A target Fermi velocity among crystals of two elements

Among 10 crystals of two elements, the aim is to find one whose Fermi velocity equals 3.16 ×10⁵ m/s to within 0.20 ×10⁵ m/s. Candidates are calculated one after another with BLYP in VASP. All calculations start from structures relaxed beforehand with PBE.

The candidates and their known mean atomic mass are listed in the table below.

| candidate | mean atomic mass (u) |
|---|---|
| CrTe (rock salt) | 89.8 |
| TiS (WC type) | 40.0 |
| SiSn (P-3m1) | 73.4 |
| InAg3 (Cu3Au type) | 109.6 |
| TaSn (P-3m1) | 149.8 |
| FeNi3 (Cu3Au type) | 58.0 |
| AlFe (CsCl type) | 41.4 |
| GeSn (R-3m) | 95.7 |
| CuPt (R-3m) | 129.3 |
| FeNi3 (I4/mmm) | 58.0 |

The choice of candidates is guided by earlier results for crystals of two elements, in which a higher mean atomic mass mostly coincides with a higher Fermi velocity. The search starts with InAg3, whose Fermi velocity comes out as 11.86 ×10⁵ m/s. This result is too high, so the next candidate has a lower mean atomic mass: TiS, with 40.0 u. It gives 2.14 ×10⁵ m/s. A straight line through the last two results places the target at a mean atomic mass of about 47.3 u. Of the remaining candidates, AlFe comes closest with 41.4 u, and it gives 3.10 ×10⁵ m/s. This crystal fulfils the condition, which concludes the search.